Picking one of the films that contain gallium by its ionisation energy

Among 16 films that contain gallium, I looked for one with an ionisation energy of 5.54 eV to within 0.03 eV. The calculations were done with PBEsol in SIESTA 5.4.2, one candidate at a time. These values were computed on structures that had already been relaxed with r2SCAN.

The table below lists the band gap for each candidate, taken from earlier calculations.

| candidate | crystal structure | film | band gap (eV) |
|---|---|---|---|
| Ga2InSb3(010) | Imm2 | 20.2 Å | 0.41 |
| AlGaIn4N6(010) | Cm | 15.3 Å | 0.71 |
| Ga3AlAs4(11-20) | P3m1 | 8.0 Å | 1.52 |
| Al2Ga3Sb5(100) | Imm2 | 4.3 Å | 1.24 |
| Al3GaBiAs3(11-20) | R3m | 8.3 Å | 0.81 |
| AlGaInAs3(11-20) | P3m1 | 8.3 Å | 1.19 |
| AlGa2As3(010) | Imm2 | 18.1 Å | 0.90 |
| GaIn4As5(11-20) | R3m | 4.2 Å | 1.68 |
| AlGa2N3(100) | Cmc2_1 | 4.7 Å | 1.49 |
| Ga4BSb2As3(11-20) | R3m | 8.0 Å | 0.62 |
| Ga2In3Sb2As3(11-20) | R3m | 8.6 Å | 0.90 |
| AlGaIn2P4(010) | Cm | 4.0 Å | 1.97 |
| Ga2PN(11-20) | P3m1 | 5.3 Å | 1.05 |
| ScAl2GaO6(10-10) | P-3m1 | 10.9 Å | 2.47 |
| AlGaAsP(010) | Cm | 5.9 Å | 0.39 |
| AlGa2As2P(010) | Cm | 7.9 Å | 1.15 |

For films that contain gallium, earlier results suggest that the band gap and the ionisation energy mostly rise together: a larger band gap tends to mean a higher ionisation energy. I chose the candidates with this in mind.

I started with Ga2PN(11-20), which gave 5.31 eV.

The value is too low, so the next choice was Ga3AlAs4(11-20), whose band gap is larger at 1.52 eV. It came out at 5.26 eV.

With Ga3AlAs4(11-20), the result went the wrong way, which shows that the band gap doesn't decide everything. I continued the search. Since the result is below the target, I moved to a larger band gap and took AlGaIn2P4(010) (1.97 eV), which gave 5.56 eV.

That matches the target of 5.54 eV within the tolerance, so this is the crystal I was looking for. It took three runs to find it.